Among 10 crystals of space group Cmm2 that contain sulfur, a crystal with a formation energy of -0.81 eV/atom ± 0.03 eV/atom is sought. Candidates are calculated one by one with r2SCAN in the unnamed code.

For each candidate, the volume per atom from earlier calculations is as follows.

```
candidate   volume per atom (Å³)
TaAu3Te2S2                 28.37
MgCd3Se2S2                 26.37
TaCu3Se2S2                 21.70
MnCu3Se2S2                 20.68
Cu3AsSe2S2                 19.77
NiCu3Se2S2                 19.42
Cu2Ag2SO                   18.40
ZnCd3Se2S2                 25.45
SrZrAg2S4                  22.17
BeCd3Se2S2                 23.75
```

For crystals of space group Cmm2 that contain sulfur, earlier results indicate that the formation energy is mostly lower when the volume per atom is larger. This is used to select candidates.

Starting with MnCu3Se2S2 gives -0.43 eV/atom. This is too high, so a crystal with a larger volume per atom is next: ZnCd3Se2S2, with a volume per atom of 25.45 Å³. It gives -0.81 eV/atom. This crystal satisfies the tolerance for the target value -0.81 eV/atom, which ends the search after two runs.